## Which of the crystals of space group P-4m2 has the wanted volume per atom

Task: among 11 crystals of space group P-4m2, identify one whose volume per atom is 23.16 Å³ to within 0.50 Å³. The volume per atom is obtained with PBEsol calculations in SIESTA, one crystal at a time. Known values of mean atomic mass for the candidates:

```json
[
  {"candidate": "LiGaSe2", "mean atomic mass (u)": 58.7},
  {"candidate": "Al2CS", "mean atomic mass (u)": 24.5},
  {"candidate": "HfWSi4Sn2O16", "mean atomic mass (u)": 40.3},
  {"candidate": "SiSnC2", "mean atomic mass (u)": 42.7},
  {"candidate": "Al2CO", "mean atomic mass (u)": 20.5},
  {"candidate": "TiTaC2", "mean atomic mass (u)": 63.2},
  {"candidate": "GaInSb2", "mean atomic mass (u)": 107.0},
  {"candidate": "Bi2SCl2O", "mean atomic mass (u)": 89.5},
  {"candidate": "AlGa2As3", "mean atomic mass (u)": 65.2},
  {"candidate": "Al2AsN", "mean atomic mass (u)": 35.7},
  {"candidate": "Mg2SeS", "mean atomic mass (u)": 39.9}
]
```

For crystals of space group P-4m2, earlier results show the volume per atom is mostly larger where the mean atomic mass is higher. That points the way.

1. Candidate 1 is GaInSb2, with a volume per atom of 32.09 Å³.
2. Too high. We therefore take AlGa2As3, whose mean atomic mass is lower (65.2 u), and obtain 23.13 Å³.

The target of 23.16 Å³ is met by AlGa2As3 (23.13 Å³), after two runs.